The target is a mean nearest-neighbour distance of 2.574 Å for WMoTe2S2 (P-6m2), within 0.001 Å, and the setting to be found is the shear strain between [11-20] and [1-100]. All runs use rev-vdW-DF2 in VASP. Calculations can be run only at the following settings: 0, +1.8, +3.6 and +5.4 %.

We start at 0 %, which gives 2.583 Å.
The starting setting sat at the edge of what is available, and the value it produced is too high. That leaves only settings on one side. Running +3.6 % next gives 2.570 Å.
From the last two runs, a linear estimate places the target near +2.5 %. The run at +1.8 %, the nearest available setting, gives 2.576 Å.
Between +1.8 % and +3.6 %, two adjacent settings, the result passes through 2.574 Å, yet neither setting lands within the tolerance. The closest result is 2.576 Å, from +1.8 %. A linear estimate places 2.574 Å at roughly +2.4 %.